A density of 11.46 g/cm³, within 0.01 g/cm³, was sought for TaNbN2 (Imm2) by varying the strain along [001] under uniaxial stress. All runs were performed with PBE in CP2K. No settings other than 0, +1, +2 and +3 % can be used in the calculations.

The first run, at +3 %, gave 11.26 g/cm³. Because stretching a crystal usually lowers its density, a value that is too low indicates on which side the next setting should lie. Accordingly, +2 % was tried, with a result of 11.33 g/cm³.

A straight line through the last two runs reaches the target at about +0.1 %. The nearest available setting, 0 %, gave 11.46 g/cm³. The value agrees with the target of 11.46 g/cm³ within the tolerance, and the search was therefore stopped after three runs.